Adjusting the biaxial strain in the (0001) plane to reach a wanted density in MoTeSe (P-6m2)

The density of MoTeSe (P-6m2) depends on the biaxial strain in the (0001) plane. We look for the biaxial strain in the (0001) plane at which it equals 7.73 g/cm³, within 0.02 g/cm³. All runs use LDA in SIESTA. The allowed settings are -2, -1, 0, +1 and +2 %, and no others.

At −2 %, the calculation gives 7.86 g/cm³. Physics helps here: stretching a crystal usually lowers its density. The current value is too high. So we move to 0 %. Its result is 7.63 g/cm³. From the last two points, a straight line predicts the target at roughly −0.9 %. We choose −1 %, which is closest. The result is 7.74 g/cm³. That is close enough to 7.73 g/cm³. No further run is needed.